## Selection among crystals that contain gallium by Debye temperature

Among 10 crystals that contain gallium, we seek a crystal whose Debye temperature equals 212.2 K to within 9.0 K. Candidates are calculated one after the other with SevenNet-l3i5, using SevenNet. The mean nearest-neighbour distance of each candidate is known from earlier calculations and is listed in the following table.

```
candidate	structure	mean nearest-neighbour distance (Å)
Ga2In2SbN3	P1	2.10
Ga2InAsP2	Cm	2.43
MgGaInO4	Imma	2.05
YAlGa	Cmcm	2.83
Al2Ga2As3P	Fmm2	2.42
GaAg6Sb	Pmm2	2.92
YGa3Cu4O8	C2/m	1.91
GaInSb2	C222	2.91
HfGa2Cu2SnO8	Imm2	2.03
GaInAs2	P3m1	2.56
```

In earlier results for crystals that contain gallium, the mean nearest-neighbour distance and the Debye temperature mostly move in opposite directions, a larger mean nearest-neighbour distance corresponding to a lower Debye temperature. This trend directs the search.

The search begins with MgGaInO4. Its Debye temperature is 491.6 K. This is too high, so a crystal with a larger mean nearest-neighbour distance is taken next: GaAg6Sb, with a mean nearest-neighbour distance of 2.92 Å. It gives 131.6 K. A linear estimate from the last two results puts the target near a mean nearest-neighbour distance of 2.73 Å. The closest remaining candidate is YAlGa, with 2.83 Å, which yields 257.1 K. A straight line through the last two results places the target at a mean nearest-neighbour distance of about 2.86 Å. Of the remaining candidates, GaInSb2 comes nearest (2.91 Å), and it gives 174.3 K. For the target of 212.2 K, the required mean nearest-neighbour distance lies between 2.83 Å and 2.91 Å, as follows from the results collected and the rule applied in the search. No untried candidate has a mean nearest-neighbour distance within these bounds, so the search closes with no match. The closest result was that of GaInSb2, 174.3 K.